For FeNiB2 (Pmn2_1), the share of Ni replaced by Pd is sought at which the lattice parameter b equals 5.20 Å within 0.02 Å. The search uses PBE as implemented in the unnamed code. Calculations can be run only at the following settings: 0, 25, 75 and 100 %.

Run one is made at 100 % and gives 5.64 Å. Next is 25 %, which gives 5.32 Å. It was chosen because the first run, at an extreme of the range, gave a value above the target, so only one side of the range was left to search.

Still short of the target, though heading the right way, so the next run goes on to 0 %. The result is 5.20 Å. This run, at 0 %, gives 5.20 Å, which is close enough to 5.20 Å. The search took three runs.

The following table sets out all of the runs above, in the order in which they were performed.

```
share replaced (%),b (Å)
100,5.64
25,5.32
0,5.20
```